The question here concerns In2TeSe (single layer): for what biaxial strain in its plane is its minimum optical phonon frequency equal to 27.98 cm⁻¹, within 1.00 cm⁻¹? I address it with PET-OMat-S, as implemented in UPET. The available data are limited to the settings -2, -1, 0, +1 and +2 %.

The run at +1 %, with which I began, gives 33.69 cm⁻¹. The value is above the target, and a single run does not show which way to go. A second calculation at −1 % gives 30.81 cm⁻¹.

A linear estimate from the last two results places the target near −3.0 %. I therefore ran at −2 %, the closest setting available, which gives 24.63 cm⁻¹. No setting meets the tolerance. The target of 27.98 cm⁻¹ lies between the results for −2 % and −1 %, two neighbouring settings, but neither comes close enough. The nearer of the two is −1 %, with 30.81 cm⁻¹, and a straight line between the two results reaches the target at about −1.5 %.